Among 8 crystals of space group I4/mmm, we are looking for one whose minimum direct gap is 3.52 eV, to within 0.10 eV. Each candidate is calculated in turn with rSCAN in Quantum ESPRESSO. The crystal structures had been relaxed beforehand with r2SCAN. Here is the mean atomic mass of each candidate, known before the search begins.

| candidate | mean atomic mass (u) |
|---|---|
| ScAg3Cl4F2 | 54.84 |
| K2PdH4 | 26.95 |
| SrS2 | 50.58 |
| CsAuBr3 | 113.92 |
| SrO2 | 39.87 |
| CsAuI3 | 142.12 |
| BaO2 | 56.44 |
| Cs2SiCl2F4 | 48.98 |

Among crystals of space group I4/mmm, a higher mean atomic mass usually goes with a smaller minimum direct gap, according to earlier results. This helps us decide which candidate to try next.

The search opens with BaO2, whose calculated minimum direct gap is 2.66 eV. We are too low, which points to a crystal with a lower mean atomic mass. With 39.87 u, SrO2 fits, and it gives 3.48 eV. After two runs, we have our answer: SrO2, with 3.48 eV.